Candidates from crystals that contain hafnium for a required density

Candidates: 13 crystals that contain hafnium. Wanted: a density of 3.41 g/cm³, allowing 0.30 g/cm³. Each is calculated in turn with WC in SIESTA 5.4.2.

Before starting, the mean atomic mass of each crystal is available, as follows.

| candidate | mean atomic mass (u) |
|---|---|
| Hf2CN (P4/mmm) | 96 |
| YZrHf2 (Pmm2) | 134 |
| Hf3NbO8 (Cmmm) | 63 |
| ZrHf2NbN4 (I-4m2) | 75 |
| HfSi2O6 (C222) | 37 |
| HfCoNiSi2 (C2/m) | 70 |
| Hf2MoN3 (P-3m1) | 82 |
| HfNi2W (Pmmm) | 120 |
| HfPt2 (I4/mmm) | 190 |
| ZrHfO4 (Cmmm) | 56 |
| HfVO4 (Pc) | 49 |
| HfTaVN3 (P3m1) | 75 |
| Zr2HfPb3O9 (Pm) | 75 |

Within crystals that contain hafnium, earlier results suggest that a higher mean atomic mass mostly means a higher density. Candidates picked with that in mind. Started with HfPt2. Its density comes out at 18.59 g/cm³. That is above the target. Moved to a lower mean atomic mass with HfSi2O6, at 37 u. Result: 3.60 g/cm³. This is the crystal sought (target 3.41 g/cm³). Search stopped after two runs.